Target: a minimum direct gap of 2.02 eV (within 0.20 eV) among 14 crystals that contain zinc. Candidates are calculated one at a time with mBJ using VASP 6.6.1. Before these calculations, all structures had been relaxed with PBE. Candidates listed with their known mean atomic mass:

```
candidate,structure,mean atomic mass (u)
Zn6Te2SeS3,P3m1,68.6
ZnCd3Se4,P-43m,89.8
Mg2ZnO3,P-3m1,27.0
ScZnGaO4,R3m,34.9
MgZnO2,C2/m,30.4
ZnSe,zinc blende,72.2
MgZnAl4O8,F-43m,23.3
ZnCu2GeSe4,I-42m,72.6
CdZnS2,P3m1,60.5
MgZn3Cd3O7,Cm,47.8
Zn2Al3GaO8,Cm,29.2
ZnSO4,Pnma,26.9
CdZnS2,P-4m2,60.5
MgZnSe2,Cmmm,61.9
```

Among crystals that contain zinc, a higher mean atomic mass has mostly gone with a smaller minimum direct gap in earlier results. The choice of the next candidate relies on this, within crystals that contain zinc only.

1. The search begins with MgZnO2, whose minimum direct gap comes out at 4.08 eV.
2. The next candidate, CdZnS2 (P3m1), has a higher mean atomic mass of 60.5 u and gives 2.91 eV.
3. Linear estimate: a mean atomic mass of about 83.4 u. The nearest remaining candidate, ZnCd3Se4 (89.8 u), gives 2.00 eV.

The value lies within the tolerance, so this crystal is the answer to the search.